A density of 4.409 g/cm³, within 0.020 g/cm³, was sought for Si2GeSn (P3m1) by varying the pressure. All runs were performed with r2SCAN in the unnamed code. Runs are restricted to the settings 0, 1, 2 and 4 GPa.

The calculation at 0 GPa, the first of the series, gave 4.246 g/cm³. Because pressure raises the density, a value that is too low indicates on which side the next setting should lie. Accordingly, 2 GPa was tried, with a result of 4.360 g/cm³. The change was in the correct direction but insufficient. A run at 4 GPa, further along, gave 4.466 g/cm³. No setting was found to meet the target. Results for 2 GPa and 4 GPa, which are adjacent among the available settings, enclose 4.409 g/cm³, yet both lie outside the tolerance. Linear interpolation places the target near 2.9 GPa. The closest result, 4.360 g/cm³, was obtained for 2 GPa.